Target: band gap of 3.4 eV ± 0.1 eV among 13 crystals that contain aluminium. Candidates are calculated one by one with WC in SIESTA. The crystal structures had been relaxed with r2SCAN before these calculations. Candidates with their known mean atomic mass:

```
candidate          mean atomic mass (u)
Zr2AlC (P6_3/mmc)                    55
GaAlN2 (P3m1)                        31
Al5InN6 (P2/m)                       28
AlGa2InSb4 (Cm)                      96
YAlN2 (C2/m)                         36
GaAlSb2 (R3m)                        85
Na3AlF6 (Fm-3m)                      21
Al2Ga2InN5 (R3m)                     38
AlGaIn2P4 (Cm)                       56
TiAl3Ni2 (P-3m1)                     41
AlGa3As2P2 (R3m)                     56
Ga3AlN4 (Cm)                         37
GaAlAs2 (R3m)                        62
```

Earlier results for crystals that contain aluminium show that those with a higher mean atomic mass mostly have a smaller band gap. This guides the choice of the next candidate.

1. First candidate: Al2Ga2InN5, band gap 1.1 eV.
2. Too low, so a crystal with a lower mean atomic mass is next: Al5InN6 (mean atomic mass 28 u). It gives 3.4 eV.

The result is close enough to 3.4 eV, and the search ends with this crystal.